The task is to find the thickness of a film with (001) faces at which the density of states near the Fermi level of ZrHf2C3 (Immm) reaches 0.291 states/eV per atom, to within 0.007 states/eV per atom. Calculations with LDA in Quantum ESPRESSO 7.5 are used to answer it. Only the settings 4.9, 9.8, 14.6 and 19.5 Å are available for calculation.

The first run, at 4.9 Å, gives 0.517 states/eV per atom. Because the first setting was at the edge of the range and its value was too high, the remaining settings all lie in one direction. 14.6 Å follows and returns 0.308 states/eV per atom. Still short of the target, though moving towards it. At 19.5 Å, further on, the result is 0.290 states/eV per atom. That lies within tolerance, and no further runs are needed.